At which uniaxial strain along x does the shortest interatomic distance of Be (hcp) reach 2.195 Å, within 0.001 Å? We answer this with PBEsol calculations in the unnamed code. Runs can be carried out at -3, -2.5, -2, -1.5, -1, -0.5, 0, +0.5, +1, +1.5, +2, +2.5 and +3 % but not in between or beyond these settings.

The search begins at 0 %, with a result of 2.205 Å. It is well established that stretching a crystal usually moves its atoms apart. With the current value too high, the sensible next choice is -1 %, and it yields 2.201 Å. A linear estimate through the two most recent results points to about -2.50 %. At -2.5 %, the nearest setting available, we get 2.195 Å. This meets the tolerance, and the search ends here, having taken three runs in total.